# Selecting crystals that contain zirconium by heat capacity at 300 K

Among 11 crystals that contain zirconium, one with a heat capacity at 300 K of 23.7 J/(K·mol of atoms) within 0.3 J/(K·mol of atoms) is sought. PBEsol calculations in VASP 6.6.1 treat one candidate at a time.

For each candidate, the volume per atom is known from earlier calculations:

\begin{tabular}{lrr}
\hline
candidate & structure & volume per atom (Å³) \\
\hline
LuZr2B6 & R-3m & 10.32 \\
ZrNiGe & half-Heusler & 16.44 \\
ZrTe & WC type & 23.33 \\
ZrPtGe & half-Heusler & 19.23 \\
ZrTi3N4 & Pm-3m & 10.05 \\
ZrV2B6 & R-3m & 8.56 \\
ZrHfNi2Sn2 & P-4m2 & 18.48 \\
ZrSiC2 & P3m1 & 13.18 \\
Y3ZrB8 & P6/mmm & 11.36 \\
Zr4C3N & Pm-3m & 12.51 \\
Zr3TiH8 & I4/mmm & 8.46 \\
\hline
\end{tabular}

Within crystals that contain zirconium, earlier data link a larger volume per atom with a higher heat capacity at 300 K in most cases. This guides the choice, and the rule is not applied beyond crystals that contain zirconium.

First candidate: Zr4C3N, giving 19.3 J/(K·mol of atoms).

This is too low, so a crystal with a larger volume per atom is next: ZrNiGe, with 16.44 Å³. It gives 23.3 J/(K·mol of atoms).

A linear estimate through the last two points gives a volume per atom of about 16.83 Å³, so ZrHfNi2Sn2, at 18.48 Å³, is next. It yields 23.7 J/(K·mol of atoms).

This matches the target of 23.7 J/(K·mol of atoms) within the tolerance, so the crystal is the one looked for.